Among 11 crystals of space group P4mm, a crystal with a formation energy of −3.3902 eV/atom within 0.1000 eV/atom is sought. The formation energy is obtained for one candidate after another from PBEsol calculations in Quantum ESPRESSO. Values of the mean nearest-neighbour distance from earlier calculations are available for all candidates and are tabulated below.

```json
[
  {"candidate": "Na2Mn2AsP", "mean nearest-neighbour distance (Å)": 2.50},
  {"candidate": "Sr2ZrHfO6", "mean nearest-neighbour distance (Å)": 2.17},
  {"candidate": "Ba3ZrTi2O9", "mean nearest-neighbour distance (Å)": 2.15},
  {"candidate": "CuPtIrRu", "mean nearest-neighbour distance (Å)": 2.63},
  {"candidate": "TiAlCuAg", "mean nearest-neighbour distance (Å)": 2.63},
  {"candidate": "TiTaNbRu3", "mean nearest-neighbour distance (Å)": 2.65},
  {"candidate": "BaPd2GeP", "mean nearest-neighbour distance (Å)": 2.69},
  {"candidate": "Fe5Co6NiPt2", "mean nearest-neighbour distance (Å)": 2.42},
  {"candidate": "Mn2Ni3Pt3", "mean nearest-neighbour distance (Å)": 2.54},
  {"candidate": "BaCaZrTiO6", "mean nearest-neighbour distance (Å)": 2.07},
  {"candidate": "LiNbS3", "mean nearest-neighbour distance (Å)": 2.33}
]
```

Earlier results for crystals of space group P4mm show that those with a larger mean nearest-neighbour distance mostly have a higher formation energy. This guides the choice of the next candidate.

A first calculation, for TiTaNbRu3, gives −0.4204 eV/atom.

To lower the result, the next crystal has a smaller mean nearest-neighbour distance: Sr2ZrHfO6, at 2.17 Å. Its calculation gives −3.3990 eV/atom.

The search is therefore complete, with this crystal as the result after two runs.